Search over strain along [100] under uniaxial stress for a specified volume per atom of BaSrRu2O6 (Amm2)

The aim is to establish, by SevenNet-l3i5 calculations in SevenNet 0.13.0, the strain along [100] under uniaxial stress at which the volume per atom of BaSrRu2O6 (Amm2) equals 13.15 Å³ to within 0.01 Å³. Calculations can only be run at the following settings: 0, +0.8, +1.6 and +2.4 %.

At 0 % the result is 13.12 Å³. It is known that stretching a crystal usually gives it more volume. As the present value is too low, the next run uses +0.8 %, which returns 13.15 Å³. This meets the target of 13.15 Å³ within tolerance. The search is complete after two runs.